This entry records a search for the pressure at which BaSe (rock salt) attains a band gap of 1.668 eV to within 0.008 eV, using PBEsol in VASP. Calculations for this entry are available only at 0, 1, 2 and 4 GPa.

The search begins at 0 GPa, where the result is 1.836 eV. Too high at the extreme setting, so the next run moves inward. At 2 GPa the result is 1.749 eV. Taking a straight line through the previous two runs, the target falls at about 3.9 GPa, and the closest setting that can be used, 4 GPa, produces 1.668 eV. This result lies within the tolerance, and the search ends.